This memo records a search among 13 crystals that contain scandium for an elastic constant C44 of 24.8 GPa within 5.0 GPa, calculating one candidate at a time with PET-OMat-S in UPET.

Formation energy for each candidate, from earlier calculations:

```json
[
  {"candidate": "ScHfMn4 (F-43m)", "formation energy (eV/atom)": -0.23},
  {"candidate": "Sc3GaN4 (P4/mmm)", "formation energy (eV/atom)": -1.45},
  {"candidate": "ScTlSe2 (R-3m)", "formation energy (eV/atom)": -1.26},
  {"candidate": "Sc3Al4GaN8 (R-3m)", "formation energy (eV/atom)": -1.31},
  {"candidate": "ScGaAu (P6_3mc)", "formation energy (eV/atom)": -0.74},
  {"candidate": "Sc4InN5 (I4/mmm)", "formation energy (eV/atom)": -1.50},
  {"candidate": "Sc3Al3Ga2Ir (P-62m)", "formation energy (eV/atom)": -0.78},
  {"candidate": "La3ScBr3 (Pm-3m)", "formation energy (eV/atom)": -1.02},
  {"candidate": "ScTaV4 (F-43m)", "formation energy (eV/atom)": 0.11},
  {"candidate": "Sc2HfN3 (P-3m1)", "formation energy (eV/atom)": -1.98},
  {"candidate": "Sc2InN3 (I4/mmm)", "formation energy (eV/atom)": -1.19},
  {"candidate": "Sc2Al2Sn (P4/mbm)", "formation energy (eV/atom)": -0.43},
  {"candidate": "Li2Sc2Sn (P4/mbm)", "formation energy (eV/atom)": -0.19}
]
```

Earlier results for crystals that contain scandium show that a higher formation energy mostly goes with a lower elastic constant C44. This guides the choice among crystals that contain scandium.

Candidate 1: Sc2HfN3. Result: 159.6 GPa.

To bring the value down, a crystal with a higher formation energy is taken: Sc2Al2Sn, at -0.43 eV/atom. Its result is 56.7 GPa.

Joining the last two results by a straight line gives a formation energy of roughly 0.05 eV/atom for the target. The closest candidate left is ScTaV4, with 0.11 eV/atom. It gives 2.0 GPa.

By a linear estimate from the last two results, the target lies at a formation energy near -0.12 eV/atom. Li2Sc2Sn, at -0.19 eV/atom, is the closest remaining candidate and gives 25.6 GPa.

This crystal satisfies the requirement, so no further candidates are checked. Total: four runs.